Dependence of the volume per atom of GaInAs2 (P3m1) on biaxial strain in the (10-10) plane

For GaInAs2 (P3m1), the biaxial strain in the (10-10) plane is varied until the volume per atom lies within 0.05 Å³ of 25.75 Å³. The volume per atom at each setting is calculated with PET-OMat-S in UPET. Runs are available only at -3, -2, -1 and 0 %.

The first run, at −1 %, gives 26.41 Å³. Because stretching a crystal usually gives it more volume, a value that is too high calls for a move toward −3 %. That run gives 25.72 Å³.

This meets the target of 25.75 Å³ within the allowed deviation. No further runs are needed. By interpolation between runs, a value of exactly 25.75 Å³ corresponds to about −2.91 %.